### Which of the crystals that contain selenium has the required longitudinal speed of sound?

Which of 11 crystals that contain selenium has a longitudinal speed of sound of 4.6 km/s, to within 0.1 km/s? The longitudinal speed of sound is calculated with PBEsol in the unnamed plane-wave code, one candidate at a time.

The mean atomic mass of each candidate is already known and is given in the table below.

```
candidate,structure,mean atomic mass (u)
ZnCd5Te4Se2,P3m1,108.0
Cu2GeSe2S,Cmc2_1,65.0
CdCu2SnSe2S2,Fmm2,72.5
MoSe2,Pa-3,84.6
Zn4CdTe4Se,Imm2,96.3
Na3Y3Se2S4,P-1,51.8
Ca3VSe4,Pm-3m,60.9
Hg2SeS,I-42d,128.1
Al4SeS3,Pm,35.4
Li2Al2TeSe3,C2,54.0
Ca3GeSe4,Pmmm,63.6
```

In earlier results for crystals that contain selenium, those with a higher mean atomic mass have mostly had a lower longitudinal speed of sound, so we choose candidates with this in mind.

We begin with CdCu2SnSe2S2, and its longitudinal speed of sound is found to be 4.3 km/s. The result is below the target. The next candidate should have a lower mean atomic mass, and Ca3VSe4, at 60.9 u, gives 5.0 km/s. A linear estimate from the last two results points to a mean atomic mass of roughly 67.5 u. Among those not yet tried, Cu2GeSe2S lies nearest with 65.0 u, and we obtain 4.6 km/s. This is the crystal that meets the target of 4.6 km/s, and we stop after three runs.